Among 12 films that contain indium, we look for one whose ionisation energy is 4.755 eV, give or take 0.060 eV, using PBEsol in the unnamed code to calculate one candidate after another.

The following table lists the band gap of the candidates, known from earlier calculations.

```json
[
  {"candidate": "In2SbAs(110)", "crystal structure": "I-42d", "film": "6.7 Å", "band gap (eV)": 0.20},
  {"candidate": "AlIn2P3(11-20)", "crystal structure": "P3m1", "film": "8.1 Å", "band gap (eV)": 1.34},
  {"candidate": "GaInP2(11-20)", "crystal structure": "P3m1", "film": "8.0 Å", "band gap (eV)": 1.63},
  {"candidate": "Li2ScInO4(100)", "crystal structure": "I-4m2", "film": "4.2 Å", "band gap (eV)": 2.48},
  {"candidate": "Al2Ga2In2As3P3(10-10)", "crystal structure": "–", "film": "7 Å, P at the surface", "band gap (eV)": 1.16},
  {"candidate": "AlIn4Sb2P3(010)", "crystal structure": "R3m", "film": "6.4 Å", "band gap (eV)": 0.38},
  {"candidate": "In2S3(10-10)", "crystal structure": "R-3c", "film": "7.6 Å", "band gap (eV)": 1.48},
  {"candidate": "InAs(110)", "crystal structure": "zinc blende", "film": "6.5 Å", "band gap (eV)": 0.36},
  {"candidate": "In2O3(0001)", "crystal structure": "R-3c", "film": "14.5 Å", "band gap (eV)": 1.24},
  {"candidate": "Ga4InAs5(11-20)", "crystal structure": "R3m", "film": "6.1 Å", "band gap (eV)": 0.22},
  {"candidate": "In2CS(11-20)", "crystal structure": "P3m1", "film": "5.7 Å", "band gap (eV)": 0.20},
  {"candidate": "Al2In2S5O(100)", "crystal structure": "C2", "film": "13.6 Å", "band gap (eV)": 0.94}
]
```

Earlier results for films that contain indium show that those with a larger band gap mostly have a higher ionisation energy. This guides the choice of the next candidate. We begin with Li2ScInO4(100). Its ionisation energy comes out as 5.377 eV. Since the result is too high, the search turns to GaInP2(11-20), whose band gap is smaller at 1.63 eV. Its result is 5.443 eV. The result for GaInP2(11-20) moved away from the target, against the rule of thumb, so band gap is not all that counts. The search continues. Since the result is too high, the search turns to Al2In2S5O(100), whose band gap is smaller at 0.94 eV. Its result is 5.685 eV. With Al2In2S5O(100), the result drifts away from the target instead of toward it, so factors besides band gap play a part. The search moves on. Since the result is too high, the search turns to In2SbAs(110), whose band gap is smaller at 0.20 eV. Its result is 4.736 eV. The value lies within the tolerance, which makes this crystal the answer to the search.